Which strain along [110] under uniaxial stress gives BaSrTi2O6 (P4/mmm) the wanted mean nearest-neighbour distance

This entry looks for the strain along [110] under uniaxial stress at which BaSrTi2O6 (P4/mmm) has a mean nearest-neighbour distance of 2.112 Å, within 0.001 Å. The runs use PBEsol in Quantum ESPRESSO. No setting other than -2.4, -1.6, -0.8 and 0 % is open for a run.

The first run, at -0.8 %, gives 2.115 Å. The last result was too high. The choice of the next setting follows from the fact that stretching a crystal usually moves its atoms apart. That setting is -1.6 %. It yields 2.112 Å. This is within the tolerance of the target. The search ends.